The strain along [110] under uniaxial stress at which the volume per atom of NbAs (I4_1md) reaches 16.779 Å³, within 0.010 Å³, is sought here by calculations with HSEsol in the unnamed code. The settings considered here are restricted to -2.25, -1.5, -0.75 and 0 %.

The first run, at 0 %, yields 16.909 Å³. It is known that stretching a crystal usually gives it more volume. With the current value too high, the calculation was therefore repeated at −0.75 %, which yielded 16.841 Å³.

From a straight line through the two most recent results, the target is expected at about −1.43 %. The run is made at −1.5 %, the nearest available setting, and gives 16.774 Å³. With this value, the target of 16.779 Å³ is met within the tolerance, so the search was ended after three runs.